**Finding the biaxial strain in the (0001) plane that gives InAlN2 (R-3m) a chosen bulk modulus**

To find the biaxial strain in the (0001) plane for which the bulk modulus of InAlN2 (R-3m) is 220 GPa (within 3 GPa), I ran a series of PBEsol calculations in Quantum ESPRESSO 7.5. Only -1, 0, +1 and +2 % can be used as settings.

A first run at 0 % results in 214 GPa. The value is too low. Since one run alone does not indicate the direction, I tried +1 % next and obtained 200 GPa. The last step went in the wrong direction, so I moved to the other side, to -1 %. It gives 229 GPa. The neighbouring settings -1 % and 0 % give results on either side of the target of 220 GPa, and no setting between them is available. Neither result lies within the tolerance. The closest is 0 %, with 214 GPa, and a straight line through both results meets the target near -0.4 %.